We seek the strain along [001] under uniaxial stress at which ZnSn3O4 (I4mm) has a volume per atom of 16.828 Å³, to within 0.030 Å³, and determine it with PBE+D3(BJ) calculations in ABINIT 10.8.3. For this question the available settings are -2, -1, 0, +1 and +2 %, and the answer must be drawn from among them.

The first run, at 0 %, gives 17.132 Å³.

It helps here to recall that stretching a crystal usually gives it more volume. The value obtained so far is too high, so the next run uses −1 %, on the side this indicates, and yields 16.981 Å³.

A straight line through the last two runs reaches the target at about −2.0 %. The nearest setting available is −2 %, which gives 16.835 Å³.

This is close enough to the target, and no further run is needed.